# Determination of the biaxial strain in its plane at which NbReWS6 (single layer) attains a prescribed film height

For NbReWS6 (single layer), the biaxial strain in its plane is sought at which the film height amounts to 3.179 Å, with a tolerance of 0.004 Å. Calculations with PET-OMAD-S+D3(BJ) in UPET 0.3.1 serve to find it. The settings open to calculation are restricted to 0, +1.2, +2.4 and +3.6 %.

A first calculation is made at 0 %, giving 3.207 Å. The first run was made at the outermost setting available, and the value it gave lies above the target. Only settings on one side therefore remain, and the next run is made at +2.4 %, which gives 3.148 Å. If the last two runs are joined by a straight line, the target is reached at about +1.1 %. The nearest setting that can be used is +1.2 %, where the value is 3.178 Å. The tolerance is thereby met, and no further runs are needed.